## Finding the shear strain between [110] and [001] that gives AlNi (CsCl type) a chosen maximum zone-centre phonon frequency without LO shift

Calculations with r2SCAN, run in the unnamed code, can tell us at which shear strain between [110] and [001] the maximum zone-centre phonon frequency without LO shift of AlNi (CsCl type) comes to 318.69 cm⁻¹, within a tolerance of 2.00 cm⁻¹. Only the following settings can be computed: 0, +1.5, +3 and +4.5 %.

The first run, at 0 %, gives 309.25 cm⁻¹.

The first run already used a setting at one end of the available range, and its result came out too low. That leaves only settings on one side to try, so the next run uses +3 %. It gives 330.13 cm⁻¹.

Drawing a straight line through the two most recent results points to about +1.4 %. We take the closest setting, +1.5 %, and get 319.63 cm⁻¹.

With this, the target of 318.69 cm⁻¹ is met within the tolerance, and no further runs are needed.